**Picking out one of the crystals that contain tellurium by its mean nearest-neighbour distance**

Among 11 crystals that contain tellurium, I looked for one with a mean nearest-neighbour distance of 2.67 Å (within 0.01 Å), calculating the candidates one after another with LDA in VASP.

Each candidate comes with a known mean atomic mass, listed here.

| candidate | mean atomic mass (u) |
|---|---|
| Cr3Ag3Te3Se2S (Cm) | 88 |
| Rb2Te (P6_3/mmc) | 100 |
| Cd6Hg2Te6SeS (R3m) | 122 |
| HgTe (P3_221) | 164 |
| Zn5TeSe4 (R3m) | 77 |
| Zn5CdTe6 (P3m1) | 100 |
| Zn4TeO7 (F-43m) | 42 |
| ZnHg2Te3 (Imm2) | 142 |
| MgCdTe2 (P-4m2) | 98 |
| VWTe2Se2 (P3m1) | 108 |
| CdHgTeS (P3m1) | 118 |

For crystals that contain tellurium, earlier results show that the mean nearest-neighbour distance is mostly larger where the mean atomic mass is higher, so the search follows that trend.

First up is HgTe, with a result of 2.73 Å. That is too high, so the next candidate should have a mean atomic mass that is lower: ZnHg2Te3, with 142 u. It gives 2.67 Å. That matches the target of 2.67 Å, and the search ends after two runs.